The aim is to find, among 12 crystals of four elements, a crystal whose effective electron mass equals 0.184 mₑ to within 0.010 mₑ. Candidates are evaluated successively by PBE calculations with VASP. For each candidate, the band gap has been determined in earlier calculations. These values are collected below.

| candidate | structure | band gap (eV) |
|---|---|---|
| GaInB2N4 | Pm | 1.8 |
| Mg2Zn5CdSe8 | R3m | 1.0 |
| ScTaSn2O6 | P4/mmm | 1.6 |
| LiInTeSe | I2_12_12_1 | 1.4 |
| AlGa2In2N5 | C222 | 0.7 |
| Cs2NaInF6 | Fm-3m | 5.3 |
| SrAl2SnO6 | R3 | 2.1 |
| ScAl2In3N6 | Cm | 1.1 |
| KNaH2S2 | Pccm | 3.0 |
| Cs4CdHgTe2 | R-3m | 1.7 |
| ScGaInN3 | C2/c | 1.5 |
| NaNbBi2O6 | P4mm | 1.5 |

For crystals of four elements, prior data suggest that the band gap and the effective electron mass rise together: a larger band gap mostly coincides with a larger effective electron mass. This relation is used to guide the search.

Calculation of the effective electron mass of NaNbBi2O6, the first candidate, gives 0.429 mₑ.

This result is too high, so a crystal with a smaller band gap is chosen next: AlGa2In2N5, with a band gap of 0.7 eV. It gives 0.104 mₑ.

A straight line through the last two results places the target at a band gap of about 0.9 eV. Among the remaining candidates, Mg2Zn5CdSe8 (1.0 eV) comes closest and gives 0.104 mₑ.

This result is too low, so a crystal with a larger band gap is chosen next: LiInTeSe, with a band gap of 1.4 eV. It gives 0.207 mₑ.

With the result too high, ScAl2In3N6 is selected for its smaller band gap (1.1 eV). Its calculated value is 0.178 mₑ.

Accordingly, this is the crystal in question, and the search ends here.